## The minimum optical phonon frequency across crystals with the Heusler structure: a search for a set value

The task is to find which of 10 crystals with the Heusler structure has a minimum optical phonon frequency of 92 cm⁻¹, within 5 cm⁻¹. The minimum optical phonon frequency is calculated for one candidate at a time with LDA in the unnamed code.

Values of volume per atom for the candidates, as obtained in earlier calculations, are collected below.

```
candidate  volume per atom (Å³)
Ta2HgMo                    17.0
AlRu2Mo                    13.6
MnAlCo2                    10.8
AlNi2Mo                    12.1
AlOs2Mo                    13.9
Ca2AgAu                    22.1
Mg2AgAu                    16.7
Cd2AgAu                    17.5
AlCo2Mo                    11.9
AlFe2Mo                    11.8
```

Earlier results show that for crystals with the Heusler structure the minimum optical phonon frequency is mostly lower when the volume per atom is larger. The choice of candidates follows this trend.

The first candidate is AlFe2Mo, with a calculated minimum optical phonon frequency of 210 cm⁻¹. The result is too high. The next candidate therefore has a larger volume per atom: Cd2AgAu, at 17.5 Å³, which gives 90 cm⁻¹. This meets the target within the tolerance, and the crystal sought is thus identified.